At which biaxial strain in the (0001) plane does the volume per atom of MgZnO2 (P3m1) reach 12.410 Å³, within 0.040 Å³? SevenNet-0 calculations in SevenNet answer this. Calculations are available only at -1.5, 0, +1.5 and +3 %.

The first run, at 0 %, gives 12.310 Å³. The value so far is too low. Since stretching a crystal usually gives it more volume, the next run uses +3 %, which gives 12.627 Å³.

A straight line through the last two runs reaches the target at about +0.9 %. The nearest available setting, +1.5 %, gives 12.487 Å³. The search ends without a setting that satisfies the tolerance. The results for the neighbours 0 % and +1.5 % lie on either side of 12.410 Å³. The better of the two is +1.5 %, at 12.487 Å³. Linear interpolation between them suggests a setting of about +0.8 %.